Searching among crystals of space group R32 for a given band gap

We search 10 crystals of space group R32 for a band gap of 0.8 eV, allowing a deviation of 0.1 eV. The calculations, one candidate at a time, use PBE in VASP.

From earlier calculations we know the mean nearest-neighbour distance of each candidate, and these values are collected in the table that follows.

```
candidate,mean nearest-neighbour distance (Å)
LaSc2BiO6,2.1554
TiO2,1.8245
RbZn2BO3F2,1.8024
RbZn2BCl2O3,1.9318
Al2GaInO6,1.9493
ScAlO3,1.9724
BaAl2SnO6,2.0155
Ba3Cd3SiGe2,2.9964
MgGeO3,1.9530
Ga7Te10,2.6357
```

For crystals of space group R32, earlier results suggest that a larger mean nearest-neighbour distance mostly goes with a smaller band gap. This trend helps us decide which candidate to try next. We begin the search with MgGeO3, obtaining a band gap of 2.7 eV. The result lies above the target. Following the rule of thumb, we pick a crystal whose mean nearest-neighbour distance is larger, namely Ga7Te10 (2.6357 Å), and obtain 0.9 eV. With this result the search is over, because this crystal is the one being sought.